Using PBE in VASP, we search for the biaxial strain in the (001) plane that brings the strain normal to the plane of CsPbF3 (cubic perovskite) to -0.369 %, accepting any result within 0.070 %. We can run the calculation at -1.5, -0.75, +0.75 and +1.5 %, but not at settings between these values.

A first run at -0.75 % yields 0.360 %. Our current value was too high. Physics helps here: a crystal that is stretched in a plane usually gets thinner across it. That fixes the side of the next setting, +1.5 %, and the run there gave -0.657 %. Drawing a straight line through the last two results puts the target at roughly +0.86 %. The next run was therefore at +0.75 %, the nearest available setting, and gives -0.338 %. The value is within the tolerance, and we stopped the search at this point, after three runs in total.